The biaxial strain in the (001) plane is to be found at which Fe2CoPd (P4/mmm) has a maximum atomic spin moment of 2.776 μB, within 0.005 μB. Calculations are done with PBE in the unnamed plane-wave code. Runs can be performed at the following settings only: -4.5, -3, -1.5 and 0 %.

The first run is made at -1.5 %. Result: 2.866 μB. This lies above the target. For a second point, the run at -3 % gives 2.840 μB. The last step went the right way, but not far enough. Further on, -4.5 % gives 2.779 μB. The target of 2.776 μB is met within the tolerance. The search is complete after three runs.